## Finding a crystal with the wanted bulk modulus among crystals of space group P6/mmm

The goal is a bulk modulus of 107.16 GPa, within 8.00 GPa, among 12 crystals of space group P6/mmm. We calculate candidates one by one with r2SCAN in the unnamed code. For each candidate, we already know the mean nearest-neighbour distance from previous calculations. The table collects these values.

| candidate | mean nearest-neighbour distance (Å) |
|---|---|
| ZrHfBe10 | 2.237 |
| Hf | 2.944 |
| HfBe5 | 2.232 |
| MoO3 | 1.896 |
| Sc | 3.056 |
| TaSi2 | 2.557 |
| Ti | 2.700 |
| ZrNbB4 | 2.037 |
| ThLaAg4 | 2.969 |
| ZrB2 | 2.069 |
| HfB2 | 2.044 |
| TiB2 | 1.956 |

Earlier results for crystals of space group P6/mmm show that those with a larger mean nearest-neighbour distance mostly have a lower bulk modulus. We use this to guide the choice. We start with ZrB2, which gives 243.01 GPa. We need a lower result, so we take Hf, with a larger mean nearest-neighbour distance of 2.944 Å. The calculation gives 111.82 GPa. That makes this crystal the one we want, and we stop here.